This search determines the biaxial strain in the (0001) plane that brings the volume per atom of LaGa2 (P6/mmm) to 23.256 Å³, within 0.020 Å³. Calculations use PBEsol and are performed in GPAW. Runs are available only at the following settings: -0.5, 0, +0.5 and +1 %.

First run: setting +0.5 %, result 23.406 Å³. The current result is too high. It is known that stretching a crystal usually gives it more volume. Accordingly, -0.5 % is chosen next. Result: 23.123 Å³. A straight line through the last two runs reaches the target at about -0.03 %. The nearest available setting is 0 %, which gives 23.265 Å³. This meets the target within the tolerance, which concludes the search.